The question is which biaxial strain in the (0001) plane brings the in-plane stress of Ag2BrCl (R-3m) to 1.14 GPa, within 0.10 GPa. Calculations with PET-OMat-S in UPET 0.3.1 answer it. Runs are possible only at -3, -1.5, +1.5 and +3 %.

Starting at +1.5 % yields 0.61 GPa. So far the result is too low. Since more stretching needs more tensile stress, the next setting is +3 %. It gave 1.14 GPa. This meets the target of 1.14 GPa within the tolerance. The search stops after two runs.